### Biaxial strain in the (100) plane required for a given band gap of Ba2HfTiO6 (P4/mmm)

This section determines the biaxial strain in the (100) plane for which the band gap of Ba2HfTiO6 (P4/mmm) is 2.114 eV within 0.005 eV. All runs use r2SCAN in the unnamed code. Runs are available at 0, +0.75, +1.5 and +2.25 % and at no intermediate or further settings.

The first run, at 0 %, gives 2.221 eV. With the first run at the edge of the range giving too high a value, the search could only move in one direction. +0.75 % was therefore used next and gave 2.185 eV. A straight line through the last two runs reaches the target at about +2.23 %. The nearest available setting is +2.25 %, which gives 2.115 eV. Since this is close enough to 2.114 eV, the search is complete.